Target: a minimum direct gap of 1.69 eV, within 0.10 eV. Candidates: 11 crystals of space group P2_1/c. Each is calculated in turn with PBEsol, using SIESTA 5.4.2. The geometries come from a prior relaxation with PBE.

Known beforehand is the mean atomic mass of every candidate:

| candidate | mean atomic mass (u) |
|---|---|
| TiO2 | 26.6 |
| LaTaO4 | 64.0 |
| NaSb | 72.4 |
| K2SnBr6 | 75.1 |
| YTaO4 | 55.6 |
| TaNO | 70.3 |
| HfO2 | 70.2 |
| LuTaO4 | 70.0 |
| Sr2ZnWO6 | 52.0 |
| HfSe2 | 112.1 |
| ZrO2 | 41.1 |

For crystals of space group P2_1/c, a higher mean atomic mass has mostly gone with a smaller minimum direct gap in earlier results, and the choice follows this.

For HfO2, the first candidate, the minimum direct gap is 3.93 eV. The value exceeds the target, so the choice moves to a higher mean atomic mass. HfSe2 (112.1 u) gives 0.88 eV. Too low, so next a crystal with a lower mean atomic mass: K2SnBr6, at 75.1 u. It gives 1.71 eV. This crystal meets the target 1.69 eV, and the search ends.